Among 11 crystals of the NiAs type, one with an elastic constant C13 of 79.24 GPa, within 2.00 GPa, was sought. Candidates were calculated one after another with PET-OMat-S, using UPET 0.3.1.

Earlier calculations had given the mean nearest-neighbour distance for each candidate, listed in the table below.

| candidate | mean nearest-neighbour distance (Å) |
|---|---|
| PtAs | 2.65 |
| NiSe | 2.50 |
| TaCu | 2.45 |
| PtBi | 2.85 |
| NbCu | 2.48 |
| FeSe | 2.56 |
| ScSe | 2.76 |
| NiTe | 2.66 |
| MoN | 2.18 |
| PtPb | 2.83 |
| PtSb | 2.80 |

The search was guided by a trend seen earlier for crystals of the NiAs type: where the mean nearest-neighbour distance was larger, the elastic constant C13 was mostly lower.

1. First, PtPb was taken, giving an elastic constant C13 of 53.03 GPa.
2. The value lay below the target, so ScSe, with a smaller mean nearest-neighbour distance (2.76 Å), followed. It gave 75.74 GPa.
3. Too low. The search moved to a smaller mean nearest-neighbour distance and chose NiTe, at 2.66 Å, which gave 64.70 GPa.
4. The value for NiTe ran against the rule of thumb. The mean nearest-neighbour distance was therefore not the only factor. To raise the value, FeSe was calculated next, its mean nearest-neighbour distance being 2.56 Å and thus smaller. The result was 79.15 GPa.

The result for FeSe, 79.15 GPa, met the target, so no further candidates were calculated.